The task was to find which of 13 crystals of four elements had a density of 6.0 g/cm³, within 0.1 g/cm³. The density was calculated with PBE+D4 in CP2K for one candidate at a time.

The table below gives the mean atomic mass of every candidate, which was known before the search.

| candidate | structure | mean atomic mass (u) |
|---|---|---|
| Al3Ga2InAs6 | Cm | 65.40 |
| AlInSbN | P3m1 | 69.39 |
| NaCaIn3P4 | P-43m | 59.05 |
| Na4SrTe2F2 | P4/mmm | 52.53 |
| AlIn2AsP2 | P3m1 | 65.58 |
| KNa2SbS4 | I-42m | 41.88 |
| Cd5HgTe4Se2 | P3m1 | 119.25 |
| Li3Al2GaO6 | P31m | 20.04 |
| Al3GaInSb5 | Cm | 87.43 |
| K5BaSrSb3 | I-4m2 | 78.57 |
| K4LiAlF8 | C2/m | 24.45 |
| Al2Ga2AsP3 | Pmm2 | 45.16 |
| Zn2CdSe2S | I-4m2 | 72.20 |

The choice was guided by earlier results for crystals of four elements, in which a higher mean atomic mass was mostly found together with a higher density.

First, Al3Ga2InAs6 was calculated, giving a density of 4.6 g/cm³.

To bring the value up, a candidate with a higher mean atomic mass was needed. The choice was Al3GaInSb5, at 87.43 u, and its result was 4.8 g/cm³.

Because the result was too low, the search turned to a higher mean atomic mass. Cd5HgTe4Se2, with a mean atomic mass of 119.25 u, gave 6.0 g/cm³.

This crystal was therefore the one sought, found after three runs.